The aim is to find the pressure at which the density of LiMgAs (half-Heusler) reaches 3.14 g/cm³, to within 0.05 g/cm³. This is answered with PBEsol calculations in VASP 6.6.1. It should be borne in mind that the workflow permits runs at 0, 5, 10 and 20 GPa alone.

Starting at 20 GPa yields 3.88 g/cm³. It is known that pressure raises the density. With the present value too high, the search therefore moves to 5 GPa, which returns 3.30 g/cm³. Fitting a straight line to the last two results puts the target at roughly 0.9 GPa. The closest setting that can be used is 0 GPa, and it gives 3.03 g/cm³. The search ends without a match. Settings 0 GPa and 5 GPa are neighbours, and their results bracket the target of 3.14 g/cm³, yet both fall outside the tolerance. Of the two, 0 GPa comes closest, with 3.03 g/cm³, and linear interpolation puts the target at roughly 2.0 GPa.